Which biaxial strain in the (0001) plane sets the mean nearest-neighbour distance of Cr5Te8 (P-3m1) to a given value

Target: mean nearest-neighbour distance of Cr5Te8 (P-3m1) equal to 2.721 Å within 0.002 Å, varying biaxial strain in the (0001) plane. Method PBE, code Quantum ESPRESSO. Only -2, -1, 0, +1 and +2 % can be run, and nothing in between.

The initial calculation at 0 % gives 2.736 Å. The last value is too high, and stretching a crystal usually moves its atoms apart. The next setting is therefore -1 %, with a result of 2.729 Å. The last two runs, joined by a straight line, reach the target at roughly -2.1 %. At -2 %, the nearest possible setting, the result is 2.722 Å. The target was 2.721 Å, and this result is within the tolerance, which ends the search.